Calculations with PET-MAD-S 1.6 in UPET serve to determine the biaxial strain in the (001) plane at which Ga6Sb5As (Cm) reaches a volume per atom of 27.61 Å³, within 0.04 Å³. The accessible settings are limited to -1, -0.5, 0, +0.5 and +1 %, and no intermediate values can be run.

The search starts at 0 %, which gives 27.84 Å³. Because stretching a crystal usually gives it more volume, a value that is too high indicates which side to search next. The choice is -0.5 %, giving 27.63 Å³. Here the result falls within the tolerance, which concludes the search.